This search targets a band gap of 6.521 eV (within 0.100 eV) for LiF (rock salt), varying the share of Li replaced by Na. All runs use PBE+D3 in SIESTA. Runs can be performed at 0, 25, 75 and 100 %, but not at any intermediate setting.

The first calculation, at 0 %, yields 9.089 eV.

Starting from an extreme setting, the first result came out too high. This leaves the settings on one side only, and the next run, with 75 %, yields 6.585 eV.

This lies within the tolerance, which completes the search.